## Selecting from crystals that contain magnesium by refractive index

Which of these 12 crystals that contain magnesium has a refractive index of 2.061, within 0.040? We calculate the refractive index with PBEsol in VASP, one candidate at a time.

Earlier calculations provide the minimum direct gap for all candidates, listed here.

| candidate | minimum direct gap (eV) |
|---|---|
| BaSrMgTeO6 (F-43m) | 2.268 |
| Mg2SiGeO6 (C2/m) | 3.629 |
| Mg2PI (R-3m) | 1.419 |
| Mg3Se2S (P3m1) | 2.558 |
| Mg3AsH3 (Pm-3m) | 2.160 |
| MgScGaO4 (Imma) | 3.340 |
| KMgScN2 (P-4m2) | 2.409 |
| Mg2Al3GaO8 (R-3m) | 4.512 |
| Mg3CdSeS3 (P3m1) | 2.062 |
| KMgSb (P4/nmm) | 1.310 |
| Li2MgC2O6 (R-3) | 5.205 |
| Mg2TiGeO6 (R3) | 3.303 |

Among crystals that contain magnesium, a larger minimum direct gap has mostly gone with a lower refractive index in earlier results. This tells us where to look first.

Our first calculation is for MgScGaO4, with a result of 1.978.

Too low. We therefore choose Mg2TiGeO6, with a smaller minimum direct gap of 3.303 eV, and obtain 2.072.

This crystal meets the target of 2.061 within the tolerance, so it is the one we were looking for. The search took two runs.